# Dependence of the volume per atom of Nb2C (CdI2 type) on biaxial strain in the (0001) plane

We sought the biaxial strain in the (0001) plane at which the volume per atom of Nb2C (CdI2 type) reaches 14.334 Å³ within 0.020 Å³, using r2SCAN calculations in the unnamed code. Calculations are available only at the following settings: -1, -0.5, 0, +0.5 and +1 %.

The first run, at 0 %, gives 14.121 Å³.

Because stretching a crystal usually gives it more volume, a value that is too low indicates on which side the target lies. The next run was therefore made at +0.5 % and yielded 14.224 Å³.

The straight line through the last two points meets the target at roughly +1.03 %. We therefore ran +1 %, the nearest available setting, and obtained 14.328 Å³.

The tolerance is thus satisfied, and the search terminates after three runs.